Target elastic constant C44: a search among crystals of space group I-4m2

Candidates: 10 crystals of space group I-4m2. Wanted: an elastic constant C44 of 17.86 GPa, tolerance 4.00 GPa. The elastic constant C44 is computed candidate by candidate with PET-MAD-S 1.6 in UPET 0.3.1. The mean nearest-neighbour distance of each candidate is known from earlier calculations. The table below lists them.

| candidate | mean nearest-neighbour distance (Å) |
|---|---|
| Au4IN | 2.24 |
| WMoC | 2.05 |
| MgHg4Se5 | 2.65 |
| MgCuPCl | 2.47 |
| Si5Ge2C3 | 2.02 |
| VMoC | 1.99 |
| Ga5As4P | 2.43 |
| Ga5AsN4 | 2.00 |
| TiSi4C5 | 1.90 |
| In2CuAsS2 | 2.44 |

Guide for this search: among crystals of space group I-4m2, those with a larger mean nearest-neighbour distance mostly have a lower elastic constant C44. This comes from earlier results.

Starting candidate: Ga5As4P, with 53.89 GPa. The result is above the target. MgHg4Se5 has a larger mean nearest-neighbour distance (2.65 Å) and is tried next. It gives 20.42 GPa. This is the crystal the search was for. The search ends.